**Looking through crystals of space group R3m for a given band gap**

Of 10 crystals of space group R3m, I want the one whose band gap is 0.363 eV, within 0.030 eV. Calculations with r2SCAN in GPAW are done for one candidate at a time. The crystal structures had been relaxed with r2SCAN+D3(BJ) before these calculations.

Here is the mean atomic mass of each candidate, known beforehand.

```
candidate,mean atomic mass (u)
W4Se7S,110.0
GaSe,74.3
PdPtTeS,115.3
W3MoS8,75.3
Ga2TeSe,86.5
MoTeS,85.2
GaInTeSe,97.8
BiSbSe3,113.5
GaTlTeSe,120.2
InSe,96.9
```

The choice is guided by earlier results for crystals of space group R3m. In these, crystals with a higher mean atomic mass mostly have a smaller band gap.

I start with GaTlTeSe, which gives 0.302 eV. The value falls short, so I move to PdPtTeS, where the mean atomic mass is lower (115.3 u). It gives 0.000 eV. PdPtTeS does not follow the rule of thumb: its result moved away from the target. So mean atomic mass is not the whole story. The search goes on. Since the value is too low, a lower mean atomic mass is needed. InSe has 96.9 u and gives 0.817 eV. The last two results, on a straight line, call for a mean atomic mass near 107.1 u. W4Se7S comes closest with 110.0 u and gives 1.138 eV. Against the tendency, W4Se7S moved the value away from the target. Mean atomic mass is clearly not all that counts. I continue. Since the value is too high, a higher mean atomic mass is needed. BiSbSe3 has 113.5 u and gives 0.370 eV. The search is complete after five runs, since this crystal is the one that was looked for.